## Reaching a target mean nearest-neighbour distance in GeSe (Pnma) by adjusting the strain along [001] under uniaxial stress

The question is at which strain along [001] under uniaxial stress the mean nearest-neighbour distance of GeSe (Pnma) reaches 2.579 Å, within 0.001 Å. Calculations with rev-vdW-DF2 in VASP 6.6.1 are used to answer it. No settings other than -1.5, -0.75, 0, +0.75 and +1.5 % can be run.

Starting at 0 %, the calculation returns 2.584 Å. So far the value is too high. The relevant fact is that stretching a crystal usually moves its atoms apart. Accordingly, −0.75 % is tried next. Its result is 2.582 Å. A straight line through the last two runs reaches the target at about −1.87 %. The nearest available setting is −1.5 %, which gives 2.579 Å. The target of 2.579 Å is thus met within the tolerance. The search ends after three runs.